**Finding the biaxial strain in the (001) plane that gives LiLa2TaO6 (P2_1/c) a chosen mean nearest-neighbour distance**

Let us ask at what biaxial strain in the (001) plane the mean nearest-neighbour distance of LiLa2TaO6 (P2_1/c) equals 2.0669 Å, allowing a tolerance of 0.0008 Å. The answer comes from calculations with PBEsol, made in VASP. For this question the available settings are -2, -1, 0, +1 and +2 %, and the answer must be drawn from among them.

Starting at 0 %, we find 2.0786 Å. The value so far is too high. Since stretching a crystal usually moves its atoms apart, the next setting lies on the side that corrects this, and it is -1 %. It gives 2.0746 Å. Drawing a straight line through the last two results, we expect the target at about -2.9 %. The closest setting we can use is -2 %. It gives 2.0666 Å. With this result inside the tolerance, the search is complete. It took three runs.